Finding the biaxial strain in the (0001) plane that gives GeSn (P3m1) a set volume per atom

We want the biaxial strain in the (0001) plane at which the volume per atom of GeSn (P3m1) reaches 29.32 Å³, within 0.09 Å³. r2SCAN calculations in VASP answer this. We can run the calculation only at -2, -1, 0, +1 and +2 %.

Run one uses 0 % and yields 28.90 Å³. Here stretching a crystal usually gives it more volume. Our result is too low, so +1 % is the sensible next step. It yields 29.37 Å³. This is close enough. We end the search here.